# Candidates among crystals that contain aluminium for a set band gap

The target is a band gap of 1.6 eV with a tolerance of 0.2 eV, among 13 crystals that contain aluminium. Calculations use rSCAN in VASP, one candidate at a time. The calculations start from structures that had already been relaxed with PBEsol. Known values of mean atomic mass for all candidates:

```
candidate         structure  mean atomic mass (u)
Al2SbP                  R3m                    52
GaAlN2               P4/mmm                    31
Al2Pt          antifluorite                    83
AlFe                  P2_13                    41
AlGa2Sb3               P3m1                    89
TiAl3                P4/mmm                    32
AlGa3In2As3P3            Cm                    65
AlFeBi2S6                R3                    69
Al2AsP               Pmn2_1                    40
Sc2AlAs3              P-6m2                    57
YScAl2O6                 R3                    28
AlInSbAs               Pmm2                    85
YScAl2O6              P-3m1                    28
```

Earlier results for crystals that contain aluminium show that those with a higher mean atomic mass mostly have a smaller band gap. This guides the choice. Al2SbP is calculated first and gives 0.8 eV. Since the value falls short of the target, we pick Al2AsP, with a lower mean atomic mass of 40 u. Its result is 1.7 eV. This crystal is the match, and the search concludes.